Search for the pressure that gives CuGe4Te2Se3 (I4mm) the wanted volume per atom

The aim is to find the pressure at which CuGe4Te2Se3 (I4mm) has a volume per atom of 21.1 Å³ (within 0.1 Å³), using PBEsol calculations carried out with VASP. Runs are restricted to 0, 1, 2, 3 and 4 GPa.

At 0 GPa, the initial value is 22.1 Å³. Given that pressure lowers the volume per atom, and that the value so far is too high, the next setting is 2 GPa. It gives 21.4 Å³. Next, 3 GPa is chosen as the available setting nearest to 2.9 GPa, where a straight line through the last two results meets the target. It gives 21.1 Å³. Since this is within the tolerance, no further runs are needed, and the search is complete after three runs.